## Searching crystals of space group F222 for a given lattice parameter b

Goal: a lattice parameter b of 8.371 Å, with a tolerance of 0.050 Å. Candidates: 11 crystals of space group F222. Method: PET-OMAD-S in UPET, one crystal per run.

Candidates with their known mean atomic mass:

| candidate | mean atomic mass (u) |
|---|---|
| ScTaGa2As2 | 85.87 |
| ScTaPb4 | 175.78 |
| ScTaCd2As2 | 100.09 |
| TiVGe4 | 64.89 |
| ZrHfSi4 | 63.68 |
| Sr10Si3Ge3 | 73.65 |
| TiNbGe4 | 71.88 |
| TiSiGe | 49.53 |
| TiTaGe4 | 86.56 |
| TiMoSi4 | 42.69 |
| ZrTiSi2Ge2 | 56.75 |

Earlier results for crystals of space group F222 show that a higher mean atomic mass mostly goes with a larger lattice parameter b. This guides the choice. First up: ScTaPb4. Result: 9.706 Å. Above target, so ScTaCd2As2 is chosen for its lower mean atomic mass of 100.09 u. It yields 8.938 Å. The last two points suggest, on a straight line, a mean atomic mass of about 44.21 u. With 42.69 u, TiMoSi4 is the closest remaining choice, giving 8.145 Å. Joining the last two results by a straight line points to a mean atomic mass of roughly 59.05 u. ZrTiSi2Ge2 lies nearest with 56.75 u and yields 8.561 Å. A straight line through the last two results puts the target at a mean atomic mass of about 50.33 u. Closest among those left is TiSiGe (49.53 u), which gives 8.357 Å. Done in five runs: this crystal is the one that was looked for.